**Setting the lattice parameter c of La2ScAlO6 (P4/mmm) by means of the pressure**

This section determines the pressure at which La2ScAlO6 (P4/mmm) has a lattice parameter c of 7.700 Å, to within 0.004 Å, using PBEsol calculations in Quantum ESPRESSO. I could run the calculations only at the following settings: 0, 1.5, 3 and 6 GPa.

A first run at 0 GPa resulted in 7.727 Å.

It is known that pressure usually shortens the lattice parameters. Because the current value was too high, this pointed to 1.5 GPa as the next setting, and the run there gave 7.707 Å.

The direction was correct, the distance not. At 6 GPa, further along, the result was 7.652 Å.

With the target bracketed by 1.5 GPa and 6 GPa, I chose 3 GPa, which lies in between, and obtained 7.688 Å.

This search found no suitable setting. For the neighbouring settings 1.5 GPa and 3 GPa, the results lie on either side of 7.700 Å, each outside the tolerance. I take 1.5 GPa, at 7.707 Å, as the closest, and linear interpolation suggests about 2.1 GPa.